**Biaxial strain in the (001) plane required for a target Fermi velocity in GdZn (CsCl type)**

The biaxial strain in the (001) plane at which the Fermi velocity of GdZn (CsCl type) reaches 3.19 ×10⁵ m/s, within 0.01 ×10⁵ m/s, is sought by calculations with LDA (VWN) in FLEUR MaX-R8.1. The calculations were performed on structures relaxed in advance with PBEsol. The available settings are limited to -1.2, 0, +1.2 and +2.4 %.

The first run, at 0 %, gives 3.13 ×10⁵ m/s.

This is too low, and one run does not show which way to go, so a second run is made at -1.2 %. It gives 3.18 ×10⁵ m/s. This lies within the tolerance of the target, and the search is stopped here.